# WMoO6 (P4mm): biaxial strain in the (001) plane required for a specified mean nearest-neighbour distance

Calculations with PBE in VASP 6.6.1 are used to find the biaxial strain in the (001) plane at which WMoO6 (P4mm) has a mean nearest-neighbour distance of 1.8276 Å, within 0.0020 Å. Calculations can be performed at -1, 0, +1 and +2 % only.

The search starts at 0 %, where the result is 1.8214 Å. It is known that stretching a crystal usually moves its atoms apart. As the value so far is too low, +2 % is the appropriate next setting. It yields 1.8419 Å. From the last two runs, a linear estimate places the target at about +0.6 %. At +1 %, the nearest setting available, the result is 1.8314 Å. Between 0 % and +1 % the result passes the target of 1.8276 Å, but both values stay outside the tolerance and no further setting is available. The best result is 1.8314 Å, at +1 %. A straight line through the two results reaches the target at about +0.6 %.